For Zn2TeSe (P2), I look for the share of Te replaced by S that brings the lattice parameter c to 8.9290 Å, with a tolerance of 0.0200 Å. Each run is a PBEsol calculation in VASP 6.6.1. The settings at which I am able to carry out runs are 0, 33.3, 66.7 and 100 %.

My first run is at 33.3 %. The result is 9.1038 Å. The value so far is too high, but I do not yet know which way to go. A second run at 66.7 % gives 8.9426 Å. The result is close enough to the target, so I end the search after two runs.